The goal is a c-axis lattice thermal conductivity at 300 K of 8.14 W/(m K), with a tolerance of 0.90 W/(m K). We go through 10 crystals of space group I-4m2 that contain phosphorus one at a time and calculate the c-axis lattice thermal conductivity at 300 K with PBEsol in VASP.

From earlier calculations, the transverse speed of sound of every candidate is already known:

```
candidate  transverse speed of sound (km/s)
AlIn2AsP2                               2.7
Al3AsP2                                 3.9
AlIn2P3                                 3.0
Al2GaP3                                 4.0
Ga3P2N                                  3.6
Al2GaAs2P                               3.3
Ga3AsP2                                 3.3
In3AsP2                                 2.4
Al2InP2N                                3.4
In3SbP2                                 2.2
```

Earlier results for crystals of space group I-4m2 that contain phosphorus show that those with a higher transverse speed of sound mostly have a higher c-axis lattice thermal conductivity at 300 K. This guides the choice of the next candidate.

The first candidate is Al3AsP2, with a c-axis lattice thermal conductivity at 300 K of 30.84 W/(m K).

Too high, so we turn to In3AsP2, whose transverse speed of sound of 2.4 km/s is lower. It gives 25.38 W/(m K).

The result lies above the target. We move to a lower transverse speed of sound and take In3SbP2 (2.2 km/s), which yields 8.50 W/(m K).

This crystal is the one the search looks for, so the search ends here.